We seek the strain along [010] under uniaxial stress at which AgPtMo2 (Pmm2) has a volume per atom of 15.625 Å³ (tolerance 0.009 Å³). The volume per atom is calculated with PET-OMat-S, using UPET. The available settings are -3.6, -2.4, -1.2 and 0 %. Runs cannot be performed anywhere else.

Starting at 0 %, the calculation gives 15.808 Å³.
At present the value is too high. It is known that stretching a crystal usually gives it more volume, so the search moves to -2.4 %. This gives 15.675 Å³.
Linearly, the target would lie at about -3.3 %. The closest setting available is -3.6 %. It gives 15.621 Å³.
That is close enough to the target, so we stop here.